The task is to find, among 9 crystals of space group Cmcm, a crystal with a maximum atomic spin moment of 1.65 μB, within 0.07 μB. Candidates are calculated one at a time with PBE in CP2K 2026.2. The geometries used here had been relaxed with PBEsol. The table lists the density of states near the Fermi level of the candidates, as obtained in earlier calculations.

| candidate | DOS within 0.2 eV of the Fermi level (states/eV per atom) |
|---|---|
| FeB | 0.734 |
| SrFeTeO | 0.467 |
| SrMnTeO | 0.293 |
| AlCoRu | 0.804 |
| LaMnSi2 | 0.347 |
| ScCrGe2 | 0.729 |
| Fe3B | 0.760 |
| YCrGe2 | 0.568 |
| LaCrGe2 | 0.550 |

As a guide, earlier data on crystals of space group Cmcm show that the maximum atomic spin moment is mostly smaller for those whose density of states near the Fermi level is higher.

The search starts with SrMnTeO, which gives 3.84 μB. This is above the target, so the next candidate has a higher density of states near the Fermi level: AlCoRu, with a density of states near the Fermi level of 0.804 states/eV per atom. It gives 1.68 μB. AlCoRu meets the target with 1.68 μB, after two runs.